A crystal among crystals that contain copper with the target electron mean free path at 300 K

Here is how I searched 13 crystals that contain copper for an electron mean free path at 300 K of 7 nm, to within 1 nm. Each candidate was calculated separately with PBEsol in the unnamed code. For each candidate, the Fermi velocity is known from calculations done before:

| candidate | structure | mean Fermi velocity (×10⁵ m/s) |
|---|---|---|
| NiCuRu | P3m1 | 3.1 |
| CuAg3 | I4/mmm | 12.5 |
| MgCuSn | half-Heusler | 10.0 |
| MgCu2 | P6/mmm | 10.2 |
| AlNiCu2 | P4/mmm | 5.5 |
| Al2CuAg | P3m1 | 8.6 |
| CuAu3 | Pmm2 | 10.6 |
| CuIr | WC type | 3.0 |
| Cu3Sn | I4/mmm | 9.8 |
| Cu3Pd | I4/mmm | 7.8 |
| TaCuW2 | P4mm | 3.9 |
| AlCuAgIr | P3m1 | 6.7 |
| Cu3Au | Cu3Au type | 8.5 |

The choice was guided by earlier results on crystals that contain copper: those with a higher Fermi velocity mostly also have a longer electron mean free path at 300 K.

1. I started with Cu3Pd, whose electron mean free path at 300 K came out at 41 nm.
2. The result exceeded the target, and a candidate with a lower Fermi velocity was chosen, CuIr at 3.0 ×10⁵ m/s. This gave 4 nm.
3. The last two points, on a straight line, suggest a Fermi velocity of about 3.4 ×10⁵ m/s. Among those left, NiCuRu is nearest with 3.1 ×10⁵ m/s. It came out at 5 nm.
4. As the last result was too low, the search moved to a higher Fermi velocity and took TaCuW2 (3.9 ×10⁵ m/s), giving 13 nm.

I've now made four runs in total and found no crystal that fits. Given the rule I followed in choosing candidates, the results point to a Fermi velocity somewhere from 3.1 ×10⁵ m/s to 3.9 ×10⁵ m/s, yet no remaining candidate sits in that interval. NiCuRu came nearest, with 5 nm.